Screening of crystals of space group P-6m2 that contain boron by Fermi velocity

Among 11 crystals of space group P-6m2 that contain boron, a crystal with a Fermi velocity of 4.6 ×10⁵ m/s, within 0.3 ×10⁵ m/s, is sought. Calculations with PBE in VASP 6.6.1 are carried out for one candidate after another.

Earlier calculations provide the volume per atom of every candidate. The values are shown below.

| candidate | volume per atom (Å³) |
|---|---|
| MnBC | 8.196 |
| LiZnB2 | 10.440 |
| GaBC | 10.967 |
| AlBC | 9.769 |
| CoBC | 7.751 |
| SiBC | 9.814 |
| TiBeB | 9.763 |
| TaWBC | 13.241 |
| OsBC | 9.448 |
| FeBC | 7.940 |
| RuBC | 9.016 |

Among crystals of space group P-6m2 that contain boron, a larger volume per atom has mostly been found together with a higher Fermi velocity in earlier results, and the selection was guided accordingly. The search begins with SiBC, which gives 12.6 ×10⁵ m/s. The last value lies above the target. Moving to a smaller volume per atom, FeBC (7.940 Å³) is calculated, and 4.0 ×10⁵ m/s is obtained. A straight line through the last two results puts the target at a volume per atom of about 8.071 Å³. Of the remaining candidates, MnBC comes closest (8.196 Å³), and it gives 4.7 ×10⁵ m/s. MnBC gives 4.7 ×10⁵ m/s and thus meets the target of 4.6 ×10⁵ m/s, after three runs in total.